At which biaxial strain in the (100) plane does the mean nearest-neighbour distance of Tl6SiGeF14 (Cmmm) come to 2.1542 Å, within 0.0004 Å? This question is addressed by PBEsol calculations performed with GPAW 26.7.0. Runs are available exclusively at -1.2, 0, +1.2 and +2.4 %, and no intermediate settings were examined.

A first run is performed at +1.2 % and gives 2.1533 Å.

The present value is too low. Because stretching a crystal usually moves its atoms apart, the appropriate next setting is +2.4 %, and this yields 2.1543 Å. The result agrees with 2.1542 Å to within the tolerance, so the search ends here, after two runs in total.